We are given 10 crystals of space group Cm. We look for one whose effective electron mass equals 0.13 mₑ to within 0.01 mₑ. Each candidate is calculated separately with LDA in VASP. The crystal structures were relaxed beforehand with PBEsol.

The table lists the minimum direct gap of each candidate. These values come from earlier calculations.

```
candidate   minimum direct gap (eV)
Zn3HgTe4                       0.51
In5BP6                         0.51
Al5BP6                         1.40
Zn3HgSe4                       0.36
ScAl3B2N6                      1.47
Zn3HgS4                        1.04
Mg2ZnHgTe4                     0.82
Al3GaO6                        4.10
MgZn3Hg2S6                     0.81
Mg2ZnPbTe4                     1.51
```

We can use a trend found in earlier results for crystals of space group Cm. In these crystals, the effective electron mass is mostly larger where the minimum direct gap is larger. That guides our choice.

The search begins with ScAl3B2N6, which gives 1.99 mₑ. That value is too high. A smaller minimum direct gap should help, so we try Zn3HgSe4 (0.36 eV). The result is 0.04 mₑ. The last result lies below the target. We pick Zn3HgTe4, since its minimum direct gap of 0.51 eV is larger. Its result is 0.05 mₑ. That value is too low. A larger minimum direct gap should help, so we try Mg2ZnHgTe4 (0.82 eV). The result is 0.09 mₑ. From the last two points, a straight line predicts a minimum direct gap of roughly 1.13 eV. The nearest remaining crystal is Zn3HgS4, with 1.04 eV. It yields 0.12 mₑ. The result agrees with the target 0.13 mₑ within the tolerance. The search ends with this crystal after five runs.